For ZnSiBiP (R3m), we search for the pressure that brings the lattice parameter a to 4.0176 Å. A result within 0.0030 Å counts as a match. The method is PBE, and the program is GPAW 26.7.0. The runs are limited to 0, 0.5, 1, 1.5 and 2 GPa.

The first run is at 0 GPa. It gives 4.0667 Å.

The result was too high, so the setting had to change. From physics, pressure usually shortens the lattice parameters. This points to 1 GPa, which gave 4.0350 Å.

Fitting a straight line to the last two runs, we expect the target at about 1.55 GPa. We run at 1.5 GPa, as close as we can get. The result is 4.0195 Å.

That is close enough to the target of 4.0176 Å. The search stops here.